In this example we search among 8 single layers. The goal is an electron affinity of 3.7 eV, within 0.1 eV. We run HSE06 calculations in VASP, one candidate after another. The crystal structures were relaxed before these calculations. This was done with another method, PBEsol.

Before we start, let us look at what is known. Earlier calculations provide the band gap of each candidate. The table lists them.

| candidate | band gap (eV) |
|---|---|
| NbReWMoS8 | 1.7 |
| SiP | 2.5 |
| BiSb3Te3Se3 | 0.6 |
| Mg3BrCl5 | 7.0 |
| Zr2Hf2Se3S5 | 1.3 |
| BaSb2Te4 | 1.3 |
| W3MoS8 | 2.4 |
| HfSnSeS3 | 0.9 |

The band gap is a good guide here. For single layers, earlier results show that a larger band gap mostly means a smaller electron affinity. We choose candidates with this in mind. The first candidate is Zr2Hf2Se3S5. Its electron affinity comes out as 5.0 eV. This result is too high. So we pick a crystal with a larger band gap. We choose W3MoS8, whose band gap is 2.4 eV. It gives 3.8 eV. This crystal fits. The search is over.